A crystal with a given density of states near the Fermi level among films that contain titanium

Goal: a density of states near the Fermi level of 0.43 states/eV per atom ± 0.03 states/eV per atom among 15 films that contain titanium. Candidates are calculated one by one (PBE, VASP 6.6.1).

Mean nearest-neighbour distance for each candidate, from earlier calculations:

```
candidate        crystal structure                     film  mean nearest-neighbour distance (Å)
TiMoGe2(010)                 P-6m2                    4.5 Å                                 2.56
Ti5Al2Cu3(100)                   –   8 Å, Al at the surface                                 2.64
Ti3Al2Cu(001)                 P2/m                    6.8 Å                                 2.62
TiTaSi2(11-20)                R-3m                    7.2 Å                                 2.51
TiTaO4(010)                   Cmmm                   10.2 Å                                 1.97
TiNiSi2(100)                Pmn2_1                    7.6 Å                                 2.40
TiRuSi(001)                   Pnma                   14.5 Å                                 2.46
TiAl3Ni2(10-10)              P-3m1                    4.8 Å                                 2.44
TiZnNiCu(110)                 P4mm                    8.6 Å                                 2.48
Ti2N(001)                   rutile                    7.6 Å                                 2.01
TiCo(110)                        –   8 Å, Ti at the surface                                 2.48
TiIrSi2(010)                Pmc2_1                   14.0 Å                                 2.41
HfTiC2(11-20)                 R-3m                    4.8 Å                                 2.17
Ti5Al2Si8(010)                   –  10 Å, Al at the surface                                 2.53
TiTa(0001)                       –   9 Å, Ta at the surface                                 2.88
```

Guide: for films that contain titanium, earlier results show a higher density of states near the Fermi level mostly where the mean nearest-neighbour distance is larger.

TiNiSi2(100) comes first and yields 0.47 states/eV per atom. The result is too high. Ti2N(001), with the smaller mean nearest-neighbour distance of 2.01 Å, follows and gives 0.97 states/eV per atom. The rule of thumb fails for Ti2N(001): its result is further from the target. Mean nearest-neighbour distance does not settle it, so the search continues. To come down, the search turns to a smaller mean nearest-neighbour distance: TiTaO4(010) (mean nearest-neighbour distance 1.97 Å) yields 0.43 states/eV per atom. TiTaO4(010) meets the target with 0.43 states/eV per atom, after three runs.